Which biaxial strain in the (001) plane gives MnNi3 (Cu3Au type) a Fermi velocity of 2.62 ×10⁵ m/s, within 0.01 ×10⁵ m/s? Runs with PBE in FLEUR MaX-R8.1 are carried out until this is settled. The setup permits calculations at -2.25, -1.5, -0.75 and 0 %, and no other values can be chosen.

A first calculation is made at 0 %. The result is 2.68 ×10⁵ m/s. An initial value above the target, obtained at the limit of the range, left settings on only one side to try. Next was -0.75 %: 2.65 ×10⁵ m/s. A straight line through the last two runs reaches the target at about -1.50 %. The nearest available setting is -1.5 %, which gives 2.62 ×10⁵ m/s. The result falls within the tolerance, and the search stops after three runs.